Goal: find the strain along [001] under uniaxial stress at which the volume per atom of ScN (rock salt) reaches 11.397 Å³, within 0.010 Å³. Calculations with PBE in GPAW 26.7.0 answer this. Possible settings: -1, 0, +1 and +2 % only.

A first calculation at −1 % yields 11.371 Å³.

Stretching a crystal usually gives it more volume. With the current value too low, that points to 0 %, which gives 11.437 Å³.

Search ends without a match. 11.397 Å³ lies between the results of the neighbours −1 % and 0 %, yet both miss the tolerance. −1 % comes closest at 11.371 Å³, and linear interpolation puts the target near −0.6 %.